Among 13 crystals that contain barium, we search for one whose quasiparticle mass enhancement equals 2.21 to within 0.02. Each candidate is calculated in turn with PBEsol+DMFT in w2dynamics 1.1.5 on the bands of Quantum ESPRESSO 7.5. Before these calculations, the crystal structures had been relaxed with r2SCAN. The calculations assume a paramagnet at 600 K.

Earlier calculations give the maximum instantaneous d-shell moment of each candidate, as listed in the following table.

```
candidate                   max. instantaneous moment of a d shell (μB)
Ba6Ni5S15 (R32)                                                   1.079
KBaV2O6 (Fm-3m)                                                   1.513
Ba3Ti2TaO9 (P-3m1)                                                1.246
BaNbO3 (cubic perovskite)                                         1.487
BaNi2As2 (I4/mmm)                                                 1.006
BaSr2V3O9 (P-3m1)                                                 1.585
BaVO3 (cubic perovskite)                                          1.597
BaSrCuO3 (Pmmm)                                                   0.903
Ba2MoO4 (I4/mmm)                                                  1.913
Ba2HfNbO6 (R-3m)                                                  1.488
BaTiSe3 (cubic perovskite)                                        1.486
BaMo2O6 (P-31m)                                                   1.659
Ba2CuO3 (Immm)                                                    0.683
```

For crystals that contain barium, earlier results indicate that the quasiparticle mass enhancement is mostly larger where the maximum instantaneous d-shell moment is larger. This relation helps in choosing which candidate to try.

1. The search starts with BaSrCuO3, whose quasiparticle mass enhancement is found to be 1.65.
2. As the value is too low, the next candidate should have a larger maximum instantaneous d-shell moment. For KBaV2O6, with 1.513 μB, the calculation gives 1.33.
3. For KBaV2O6, the value moved the wrong way despite its maximum instantaneous d-shell moment, which shows that other factors play a part. The search goes on. As the value is too low, the next candidate should have a larger maximum instantaneous d-shell moment. For Ba2MoO4, with 1.913 μB, the calculation gives 2.21.

This crystal is therefore the one being looked for, and the search stops.